## Strain normal to the plane of TiVC2 (R-3m) as a function of biaxial strain in the (11-20) plane

Goal: find the biaxial strain in the (11-20) plane at which the strain normal to the plane of TiVC2 (R-3m) reaches 0.7 %, within 0.2 %. Calculations with GFN1-xTB in tblite are used to answer this. Available settings for the runs: -2, -1, +1 and +2 %, and no others.

Run 1, at +2 %, comes out at -1.5 %. With the value too low and the fact that a crystal that is stretched in a plane usually gets thinner across it, -1 % is the next setting to run. It yields 0.8 %. Close enough to 0.7 %. Done after two runs. Exactly 0.7 % would correspond to about -0.87 %, interpolated between runs.